For SrHfBi2Sb4 (P4/mmm), we search for the pressure that brings the lattice parameter c to 8.16 Å within 0.01 Å. Each run is a PBE calculation in CP2K. Only the settings 0, 1, 2, 3 and 4 GPa can be computed, and the search is restricted to these values.

We start at 0 GPa and obtain 8.23 Å. The result so far is too high, and pressure usually shortens the lattice parameters. On that basis the search continues with 1 GPa, which returns 8.19 Å. From the last two runs, a linear estimate gives about 1.7 GPa. At 2 GPa, the nearest available setting, the result is 8.16 Å. Since this is within the tolerance, we stop here.